**Searching crystals of space group P2/c that contain oxygen for a target band gap**

Which of 11 crystals of space group P2/c that contain oxygen has a band gap of 1.950 eV, within 0.080 eV? The band gap is calculated with PBEsol in VASP for one candidate at a time.

The formation energy of the candidates, as obtained in earlier calculations, is summarised in the following table.

\begin{tabular}{lr}
\hline
candidate & formation energy (eV/atom) \\
\hline
ScTaO4 & -3.286 \\
ZnWO4 & -1.999 \\
ZnOsO4 & -1.116 \\
NbAlO4 & -2.936 \\
VInO4 & -2.081 \\
VGaO4 & -2.179 \\
YNbO4 & -3.301 \\
ScNbO4 & -3.197 \\
Hf2N2O & -2.297 \\
TaNbBi2O8 & -2.129 \\
K3SbO4 & -1.631 \\
\hline
\end{tabular}

Within crystals of space group P2/c that contain oxygen, earlier results link a higher formation energy to a smaller value of band gap in most cases. The candidates are chosen accordingly.

1. For VGaO4, the first candidate, the calculation gives 1.500 eV.
2. This result is too low, so the next candidate has a lower formation energy: Hf2N2O, with -2.297 eV/atom. It gives 1.981 eV.

With this result the search for a crystal matching 1.950 eV is complete.